Search among crystals of space group P-3m1 that contain bromine for a target minimum direct gap

Runs with PBE in VASP are used to find a crystal with a minimum direct gap of 3.680 eV, within 0.100 eV. There are 12 crystals of space group P-3m1 that contain bromine to choose from, and they are calculated one at a time.

Earlier calculations give the formation energy for every candidate. They are listed below.

```
candidate  formation energy (eV/atom)
Rb3BrCl2                      -1.8644
MgPb2Br6                      -1.0698
Rb3I2Br                       -1.6841
Na3I2Br                       -1.4552
MgCd2Br6                      -0.9425
MgZn2Br6                      -0.9095
Ca2PbBr6                      -1.6997
KAuBr2                        -0.7832
Ag3Br2Cl                      -0.4043
K3BrCl2                       -1.8498
K3I2Br                        -1.6666
KTlBr2                        -1.3704
```

For crystals of space group P-3m1 that contain bromine, earlier results link formation energy and minimum direct gap. A higher value of one mostly comes with a lower value of the other. The choice of candidates follows this.

Candidate 1 is KAuBr2, with a minimum direct gap of 1.010 eV. The target is higher than this. A lower formation energy is needed. K3BrCl2, with -1.8498 eV/atom, yields 4.646 eV. A linear estimate gives about -1.5664 eV/atom for the formation energy. Among the remaining crystals, K3I2Br at -1.6666 eV/atom is nearest. It gives 3.768 eV. The target of 3.680 eV is reached within the tolerance. This crystal is the answer, found after three runs.